Among 10 crystals of the Cu3Au type, one with a degree of spin polarisation near the Fermi level of 46.2 % is sought. The tolerance is 1.0 %. Candidates are calculated one after the other with LDA in SIESTA. All structures had first been relaxed with PBE. For all candidates, the mean atomic mass is known in advance. The values follow.

| candidate | mean atomic mass (u) |
|---|---|
| Ni3Pt | 92.8 |
| FeNi3 | 58.0 |
| NiPt3 | 161.0 |
| FeCo3 | 58.2 |
| FePt3 | 160.3 |
| VAg3 | 93.6 |
| FePd3 | 93.8 |
| VPt3 | 159.0 |
| MnPt3 | 160.0 |
| VPd3 | 92.6 |

The candidates are crystals of the Cu3Au type. For such crystals of the Cu3Au type, earlier results link a higher mean atomic mass with a lower degree of spin polarisation near the Fermi level in most cases. The choice relies on this link.

1. The search starts with MnPt3. The result is 25.5 %.
2. Too low. The next pick is FePd3, whose mean atomic mass is lower, at 93.8 u. The result is 45.6 %.

The match is found. The search ends here, after two runs.